The lattice parameter c of Ta2O5 (I4/mmm) is to reach 9.0146 Å within 0.0200 Å. The pressure needed is found by calculations with LDA in SIESTA 5.4.2. Runs are possible only at 0, 2.5, 5 and 10 GPa.

At 0 GPa the value is 9.4612 Å. Current value: too high. Because pressure usually shortens the lattice parameters, the search moves to 2.5 GPa and obtains 9.3552 Å.

The last two runs, joined by a straight line, put the target near 10.5 GPa. At 10 GPa, the closest setting available: 9.0059 Å. That matches 9.0146 Å within tolerance, and the search stops here, after three runs.